Using VASP with r2SCAN, we determined which pressure brings the lattice parameter b of YSc3InN5 (Imm2) to 4.6535 Å, allowing a deviation of 0.0050 Å. Runs are available at 0, 5, 10 and 15 GPa and at no other settings.

We began at 15 GPa, which yields 4.5475 Å. The current value is too low. As pressure usually shortens the lattice parameters, the appropriate next setting is 10 GPa, and this yields 4.5794 Å. A straight line through the last two runs reaches the target at about -1.6 GPa. The nearest available setting is 0 GPa, which gives 4.6536 Å. As this falls within the tolerance, the search stops, having taken three runs in total.

The table below lists all the calculations described above in the order in which they were carried out.

```
pressure (GPa)   b (Å)
15              4.5475
10              4.5794
0               4.6536
```